Matching a target elastic constant C11 within a set of crystals of space group P3m1 that contain nitrogen

Sought: which of 11 crystals of space group P3m1 that contain nitrogen has an elastic constant C11 of 118.64 GPa, within 9.00 GPa. The elastic constant C11 is calculated with PET-MAD-S 1.6 in UPET 0.3.1, one candidate at a time. The candidates and their formation energy, taken from earlier calculations:

| candidate | formation energy (eV/atom) |
|---|---|
| Al2GaAs2N | −0.41 |
| TaNbN2 | −0.93 |
| Y3ScIn4B4N12 | −0.56 |
| Al2GaP2N | −0.58 |
| HfCuN2 | −0.82 |
| YGaN2 | −1.03 |
| NbGaN2 | −0.65 |
| In2BAs2N | −0.03 |
| ScIn5N6 | −0.42 |
| ZrV5CN5 | −1.13 |
| Ga2SbAsN2 | 0.23 |

Earlier results for crystals of space group P3m1 that contain nitrogen show that those with a higher formation energy mostly have a lower elastic constant C11. This was used to guide the choice.

1. The first candidate is Al2GaAs2N, with an elastic constant C11 of 135.89 GPa.
2. The value lies above the target. A higher formation energy is therefore sought, and In2BAs2N, at −0.03 eV/atom, gives 113.37 GPa.

The crystal sought has been found.